The biaxial strain in the (001) plane at which Ba2ZnTeO6 (Fm-3m) reaches a target volume per atom

I looked for the biaxial strain in the (001) plane at which the volume per atom of Ba2ZnTeO6 (Fm-3m) reaches 13.40 Å³, within 0.02 Å³, by calculating it with PBEsol in VASP 6.6.1. Only -2, -1, 0, +1 and +2 % can be used as settings.

A first run at 0 % results in 13.50 Å³. I found the value to be too high. As stretching a crystal usually gives it more volume, the next setting to try was −1 %, and it gave 13.40 Å³. That is close enough to the target of 13.40 Å³, and no further runs were needed.